Crystals that contain indium: screening for a target band gap

This report follows a search among 15 crystals that contain indium. The target is a band gap of 1.1 eV within 0.1 eV, and we calculate each candidate with r2SCAN in the unnamed code. The following table collects the mean nearest-neighbour distance of the candidates from earlier calculations.

| candidate | structure | mean nearest-neighbour distance (Å) |
|---|---|---|
| ScGa2InO6 | Imm2 | 1.9761 |
| In4Ni5Cu2Ag2Pd3 | Cm | 2.6334 |
| InP | NiAs type | 2.7631 |
| InAlSb2 | R-3m | 2.9099 |
| InBO3 | R-3c | 1.5354 |
| AlInCdO4 | R3m | 1.9934 |
| Al5InPN5 | P3m1 | 1.9263 |
| YScInN3 | I4mm | 2.2680 |
| AlIn2SbP2 | I4mm | 2.5979 |
| InCu2Au | P4/mmm | 2.7381 |
| AlInSiGeO7 | P1 | 1.7269 |
| In4Ag3Sb | Pm | 2.8192 |
| In2HgS4 | spinel | 2.5803 |
| Mg2InAgS4 | I-42m | 2.4696 |
| ZnIn2SnO6 | R3 | 2.0520 |

For crystals that contain indium, earlier results show that the band gap mostly falls as the mean nearest-neighbour distance rises, with a larger mean nearest-neighbour distance giving a smaller band gap. This steers the search.

1. First we calculate InBO3 and obtain 3.6 eV.
2. We are above the target and move to a larger mean nearest-neighbour distance: YScInN3, at 2.2680 Å, yields 1.1 eV.

The result identifies this crystal as the one sought, which completes the search.